# Search over biaxial strain in the (0001) plane for a target strain normal to the plane of WMoTe2S2 (P-6m2)

This section finds the biaxial strain in the (0001) plane giving WMoTe2S2 (P-6m2) a strain normal to the plane of -0.407 %, within 0.080 %, using rVV10 calculations in the unnamed plane-wave code. Runs exist for -1.6, -0.8, +0.8 and +1.6 % only. Other settings are not covered.

Run 1: -1.6 %, result 0.844 %. +0.8 % is chosen next. The value so far is too high, and a crystal that is stretched in a plane usually gets thinner across it. The run with +0.8 % gives -0.410 %. That lies within the tolerance, so no further runs are made. Interpolation between runs places exactly -0.407 % at about +0.794 %.